### Target density of HfO2 (Pnma) and the corresponding pressure

For HfO2 (Pnma), the pressure that brings the density to 12.084 g/cm³ within 0.010 g/cm³ was sought through calculations with PBEsol in SIESTA. Only the values 0, 1.5, 3 and 4.5 GPa can be sampled in the calculations.

The calculation at 0 GPa, the first of the series, gave 11.949 g/cm³. Because pressure raises the density, a value that is too low indicates on which side the next setting should lie. Accordingly, 3 GPa was tried, with a result of 12.086 g/cm³. This lies within the tolerance, and the search was ended after two runs. Exactly 12.084 g/cm³ would be obtained at about 2.96 GPa, according to interpolation between the runs.